## Finding a target minimum direct gap among crystals of three elements

Among 11 crystals of three elements, the question is which has a minimum direct gap of 2.9 eV, within 0.2 eV. To answer it, candidates are calculated in turn with revTPSS in VASP. The crystal structures were relaxed beforehand with PBEsol, a different method from the one used for the values here. For all candidates the mean atomic mass is known beforehand. The table below gives it.

| candidate | structure | mean atomic mass (u) |
|---|---|---|
| Sc3AlO6 | R3 | 25.78 |
| Na2SO4 | Cmcm | 20.29 |
| ZrHfS4 | Pmmn | 66.33 |
| Mg4ZnO5 | I4/m | 24.26 |
| Si3GeO8 | P3m1 | 23.74 |
| Si2GeO6 | C222 | 24.98 |
| LaH2F | P4/mmm | 39.98 |
| BiAsO4 | I-4 | 57.98 |
| Ge2N2O | Cmc2_1 | 37.85 |
| SnSiO4 | Cmmm | 35.13 |
| In3AsP2 | P3m1 | 80.22 |

For crystals of three elements, previous results suggest a simple guide: where the mean atomic mass is higher, the minimum direct gap is mostly smaller. The candidates are picked with this in mind.

1. For ZrHfS4, the first candidate, the calculated minimum direct gap is 0.8 eV.
2. Because this is too low, we try LaH2F, which has a lower mean atomic mass (39.98 u), and obtain 2.8 eV.

With this result the search is complete, and this is the crystal that was looked for.